The question now is at which biaxial strain in the (10-10) plane the density of Ta2Co9W (R3m) reaches 12.14 g/cm³, to within 0.01 g/cm³. I answer it with EAM calculations in LAMMPS. Runs are possible at 0, +0.5, +1 and +1.5 %, and at no other settings.

To start, I take 0 % and get 12.18 g/cm³. The current result is too high. I use the fact that stretching a crystal usually lowers its density, so +1 % is the natural next step. It gives 12.10 g/cm³. A straight line through the last two runs reaches the target at about +0.50 %. The nearest setting available is +0.5 %, which gives 12.14 g/cm³. That meets the target 12.14 g/cm³ within the tolerance, and I stop.